For Bi6TeSe5 (P3m1), the biaxial strain in the (0001) plane is varied until the calculated density equals 7.98 g/cm³ within 0.01 g/cm³. All runs use PBE+D3 in CP2K. Calculations are available only at the settings -1.5, -1, -0.5 and 0 %.

The first run, at −0.5 %, gives 8.01 g/cm³.

The value so far is too high. Since stretching a crystal usually lowers its density, the next run used 0 %, which gave 7.98 g/cm³. The result falls within the tolerance, which ends the search after two runs.